## Searching crystals of four elements for a chosen minimum direct gap

To find which of 11 crystals of four elements reaches a minimum direct gap of 1.31 eV, to within 0.10 eV, the candidates go through PBEsol calculations in GPAW one at a time.

Earlier calculations supply one number per candidate, the formation energy:

```
candidate	formation energy (eV/atom)
CaSc2ZrO6 (R32)	-3.328
MgPb2Se2S (Immm)	-0.752
BaZrSi2O7 (Imma)	-2.764
SrCaHf2O6 (I-42m)	-3.382
RbLaHf2S6 (P4/mmm)	-1.650
Mg3HgSeS3 (P3m1)	-1.066
Rb2CuBiCl6 (P-3m1)	-1.305
Cs2Tl2Br3Cl3 (Fmm2)	-1.315
RbKAs2F12 (P-1)	-2.427
Ge4SnTe3Se2 (Cm)	-0.184
ZnPbSeS (R3m)	-0.468
```

Earlier results for crystals of four elements show that those with a higher formation energy mostly have a smaller minimum direct gap. This guides the choice of the next candidate.

Calculated first, Rb2CuBiCl6 yields a minimum direct gap of 1.94 eV.

Since the result is too high, the search turns to MgPb2Se2S, whose formation energy is higher at −0.752 eV/atom. Its result is 0.97 eV.

A straight line through the last two results puts the target at a formation energy of about −0.946 eV/atom. Of the crystals left, Mg3HgSeS3 comes nearest, at −1.066 eV/atom, and gives 1.27 eV.

This crystal meets the target, and the search stops here.